At which strain along [0001] under uniaxial stress does the mean nearest-neighbour distance of In2AsP (R3m) come to 2.5732 Å, within 0.0007 Å? We answered this with PBEsol calculations in VASP 6.6.1. Only -1, -0.5, 0, +0.5 and +1 % are available as settings for the runs.

A first calculation at 0 % yields 2.5703 Å. The current result is too low. Because stretching a crystal usually moves its atoms apart, the search moved to +0.5 %, which gave 2.5736 Å. The target was 2.5732 Å, and this result is within the tolerance. The search ended after two runs. An interpolation between the runs places exactly 2.5732 Å at about +0.439 %.